The aim is to find the biaxial strain in the (100) plane at which Sr2ZrSnO6 (I4/m) has a band gap of 4.271 eV, to within 0.010 eV. Each run uses PBEsol in GPAW 26.7.0. Only the settings -2.4, -1.6, -0.8 and 0 % can be computed.

At -0.8 %, the starting point, the result is 4.185 eV. The result lies below the target. To learn which way to move, a second run is made at 0 %. It gives 4.101 eV.

The last two runs, joined by a straight line, meet the target near -1.62 %. Of the available settings, -1.6 % is closest. It gives 4.266 eV. With the target at 4.271 eV, the result falls within the tolerance. The search therefore stops.